Search over biaxial strain in the (001) plane for a target in-plane stress in Ga2O3 (Pbcn)

Task: find the biaxial strain in the (001) plane at which the in-plane stress of Ga2O3 (Pbcn) reaches 8.27 GPa, within 0.90 GPa. Calculations use SevenNet-0 in SevenNet 0.13.0. Calculations are restricted to the settings -2.4, -1.2, +1.2 and +2.4 %.

A first run at -1.2 % gives a value of -4.60 GPa. Status: the value is too low. It is known that more stretching needs more tensile stress. Setting +1.2 % lies on the side this indicates, and its result is 4.10 GPa.

A straight line through the last two runs reaches the target at about +2.4 %. The nearest available setting, +2.4 %, gives 7.72 GPa. This is within tolerance of the target, and the search ends.